# Locating a target volume per atom for MnFeNi6 (P4/mmm) by varying the share of Ni replaced by Pt

At what share of Ni replaced by Pt does the volume per atom of MnFeNi6 (P4/mmm) come to 12.0 Å³, within a tolerance of 0.3 Å³? This is settled by calculations at the PET-OMat-S level in UPET. Calculations are, however, available only at 0, 33.3, 41.7, 75 and 100 %, so the answer must be drawn from these settings alone.

A first calculation at 0 % produces 11.2 Å³. At the extreme setting tried first, the value came out too low. This leaves only the settings on one side of it, and of these 41.7 % is the next to be tried, yielding 12.9 Å³. On a linear estimate, the target should be met at approximately 19.6 %. The closest setting on offer is 33.3 %, and there the result is 12.5 Å³. Between the neighbouring settings 0 % and 33.3 % the result passes through the target of 12.0 Å³, but neither setting brings it within the tolerance. The nearest result is that of 33.3 %, namely 12.5 Å³. Interpolating linearly, the target would be reached at approximately 20.5 %.